## Point defects in crystals that contain bismuth: search for a prescribed defect formation energy

Calculations with PBEsol in VASP are carried out on 10 point defects in crystals that contain bismuth, one at a time, to find one with a defect formation energy of −2.21 eV, within 0.30 eV.

Earlier calculations provide the outward shift of the neighbours for every candidate, as summarised in the following table.

| candidate | crystal structure | defect | mean outward shift of neighbours (Å) |
|---|---|---|---|
| BiSbTe2Se | – | Se vacancy (next to 2 Bi and 4 Sb), sheet, cell of 19 atoms | −0.12 |
| PtBiTe | P2_13 | Te-on-Pt antisite, cell of 24 atoms | 0.23 |
| Na3BiO4 | P2/c | Bi vacancy, cell of 31 atoms | 0.26 |
| Sr4Bi3 | I-43d | Sr vacancy, cell of 27 atoms | −0.09 |
| ScBiTeO2 | Fmm2 | Sc vacancy, −2% biaxial strain in the (110) plane, cell of 24 atoms | 0.16 |
| Li4Ag2BiSb | P4/nmm | Bi-on-Sb antisite, cell of 32 atoms | 0.04 |
| Bi2SO2 | I4/mmm | Bi vacancy, cell of 24 atoms | 0.12 |
| AlFeBi2O6 | R3 | Al-on-Bi antisite (site 2 of 2), cell of 40 atoms | −0.28 |
| Bi3SbSe6 | – | Se vacancy (site 3 of 6), sheet, cell of 19 atoms | −0.12 |
| BiSb3Te6 | – | Te vacancy (site 1 of 6), sheet, cell of 19 atoms | −0.09 |

Among point defects in crystals that contain bismuth, a larger outward shift of the neighbours has mostly been found together with a higher defect formation energy in earlier results, and the search is directed accordingly.

1. For the Bi-on-Sb antisite in Li4Ag2BiSb, the first crystal considered, the calculation gives 0.30 eV.
2. As the result is too high, a candidate with a smaller outward shift of the neighbours is taken next. For the Sr vacancy in Sr4Bi3 (−0.09 Å), the calculation gives 3.18 eV.
3. The outcome for the Sr vacancy in Sr4Bi3 runs against the rule of thumb, as it moves away from the target. The outward shift of the neighbours is therefore not a complete guide, and further candidates are considered. Being above the target, this result points to a crystal with a smaller outward shift of the neighbours. The Al-on-Bi antisite in AlFeBi2O6, whose outward shift of the neighbours is −0.28 Å, gives −2.20 eV.

This is the crystal that was sought, and the search concludes here.